At which biaxial strain in the (100) plane does the volume per atom of Al4CoNi3 (Pmmm) come to 12.010 Å³, within 0.010 Å³? We answer this with MACE-MPA-0 calculations in MACE 0.3.16. The search is limited to the settings -1, 0, +1 and +2 %.

The search begins at 0 %. This gives 11.911 Å³. The value so far is too low. We know that stretching a crystal usually gives it more volume. The next setting is therefore +1 %. It gives 12.006 Å³. The result is close enough to 12.010 Å³. No further run is needed.